# Search among crystals of two elements for a set shear modulus

This memo tracks a search over 11 crystals of two elements. Target shear modulus: 37 GPa, within 4 GPa. Runs use PBEsol in VASP 6.6.1, one crystal at a time. From earlier calculations, the volume per atom of every candidate is known. It is listed below.

| candidate | structure | volume per atom (Å³) |
|---|---|---|
| AgI | zinc blende | 33.5 |
| Ni3O4 | Fd-3m | 9.2 |
| RbN3 | P4/mmm | 19.2 |
| ThN | rock salt | 16.8 |
| KN3 | R-3m | 20.2 |
| ThZn2 | P6/mmm | 20.7 |
| NbMo5 | P4/mmm | 15.7 |
| PbO | rock salt | 17.1 |
| Ti3N2 | R-3m | 10.9 |
| W6C5 | C2/m | 10.8 |
| MgPb3 | Cu3Au type | 27.9 |

Earlier results on crystals of two elements are used here. In that group, the shear modulus is mostly lower where the volume per atom is larger.

Start: MgPb3, with a shear modulus of 12 GPa.

The result is below target. We move to a smaller volume per atom and pick KN3 (20.2 Å³). Result: 5 GPa.

The run on KN3 did not follow the volume per atom trend. The result moved away from the target. The search goes on. Since the value is too low, ThN is taken next for its smaller volume per atom of 16.8 Å³. The result is 94 GPa.

By a straight line through the last two results, the target lies near 19.0 Å³ in volume per atom. RbN3 is closest at 19.2 Å³. It gives 6 GPa.

Linear estimate from the last two results: volume per atom near 18.4 Å³. Closest remaining candidate: PbO, at 17.1 Å³. Result: 39 GPa.

This is the crystal in question, and the search is done.